## Matching the density of LaYAl2O6 (R32) to a target through the strain along [11-20] under uniaxial stress

Question: which strain along [11-20] under uniaxial stress gives LaYAl2O6 (R32) a density of 5.957 g/cm³, to within 0.006 g/cm³? Runs with VASP at the PBEsol level settle it. We can run at 0, +1.2, +2.4 and +3.6 % and at no other setting.

A first calculation at 0 % yields 5.998 g/cm³. The current value is too high. Stretching a crystal usually lowers its density, so +1.2 % is the next choice, and it gives 5.954 g/cm³.

That matches 5.957 g/cm³ within tolerance, so the search stops here, after two runs. An interpolated setting of about +1.12 % would give exactly 5.957 g/cm³.